Locating the strain along [100] under uniaxial stress at which ZrTi4N5 (I4/m) attains a given volume per atom

To establish the strain along [100] under uniaxial stress that gives ZrTi4N5 (I4/m) a volume per atom of 9.33 Å³ (tolerance 0.01 Å³), a series of GFN1-xTB calculations was performed with tblite 0.8.0. Runs are available at -4.5, -3, -1.5 and 0 % and at no other settings.

The first calculation, at -3 %, gave 9.21 Å³. The value obtained so far was too low. Since stretching a crystal usually gives it more volume, the next run used -1.5 %, which gave 9.27 Å³. From a linear estimate through the last two runs, the target should be reached at roughly 0.0 %. At 0 %, the closest accessible setting, the value was 9.33 Å³. With this value inside the tolerance, the search was concluded.